In this example, runs with PBE+D3(BJ) in CP2K are made at different settings of biaxial strain in the (0001) plane until the band gap of ZnSiN2 (P3m1) lies within 0.020 eV of 1.092 eV. Only the settings -2, -1, 0, +1 and +2 % can be computed.

The search starts at +2 %. The result there is 0.760 eV.

Since the first run sat at the end of the available range and fell short of the target, the remaining candidates all lie on one side. +1 % is taken next and yields 0.873 eV.

From a linear estimate based on the last two runs, the target should be reached at roughly -0.9 %. The nearest available setting is -1 %, so the next run is made there. It gives 1.052 eV.

The value moved toward the target without reaching it, so we continue to -2 %. The result is 1.101 eV.

This is within the tolerance, so the search ends.